The aim was to find which of 14 crystals with the cubic perovskite structure has a density of states near the Fermi level of 0.129 states/eV per atom, within 0.030 states/eV per atom. Candidates were calculated one after another using PBE in SIESTA.

Previous calculations give the volume per atom of all candidates. They are summarised in the table that follows.

| candidate | volume per atom (Å³) |
|---|---|
| TiGaO3 | 11.66 |
| SrNbO3 | 13.45 |
| CaVO3 | 11.01 |
| LaTiO3 | 12.42 |
| BaRuO3 | 13.31 |
| AlInO3 | 10.36 |
| BaSnN3 | 16.34 |
| AgWO3 | 12.25 |
| TiInO3 | 12.06 |
| SrFeO3 | 11.44 |
| CaPdH3 | 10.27 |
| CaFeO3 | 10.83 |
| CaCuH3 | 9.48 |
| KFeF3 | 14.39 |

In earlier results for crystals with the cubic perovskite structure, crystals whose volume per atom is larger mostly have a higher density of states near the Fermi level. We rely on this trend when selecting candidates.

1. The first calculation, for TiInO3, gave 0.274 states/eV per atom.
2. The last result exceeded the target. We therefore moved to a smaller volume per atom and calculated SrFeO3 (11.44 Å³), obtaining 0.214 states/eV per atom.
3. The last two results define a straight line that reaches the target at a volume per atom of about 10.56 Å³. The nearest remaining candidate, AlInO3 with 10.36 Å³, gave 0.272 states/eV per atom.
4. For AlInO3, the result went in the wrong direction. The volume per atom alone therefore does not settle the outcome. With the result above the target, we turned to CaCuH3, whose volume per atom of 9.48 Å³ is smaller. It yielded 0.036 states/eV per atom.
5. From the last two results, a linear estimate puts the target at a volume per atom of roughly 9.83 Å³. Among those left, CaPdH3 is nearest with 10.27 Å³. It yielded 0.139 states/eV per atom.

It is therefore the crystal that was looked for. The search required five runs.